**Which biaxial strain in the (11-20) plane brings the bulk modulus of GeTe (R3m) to its target value**

The question for this part of the work was at what biaxial strain in the (11-20) plane the bulk modulus of GeTe (R3m) comes to 40.6 GPa, within 0.6 GPa. We answered it with PBEsol calculations in Quantum ESPRESSO. The set of settings we were able to run comprises 0, +1, +2 and +3 % and nothing else.

A first run at 0 % yielded 44.3 GPa. Since the first result was too high and had come from a setting at the edge of the range, every remaining candidate lay on a single side of it. The search moved to +1 %, and this run gave 40.2 GPa. The result matches the target of 40.6 GPa within the tolerance, and with two runs made the search was finished.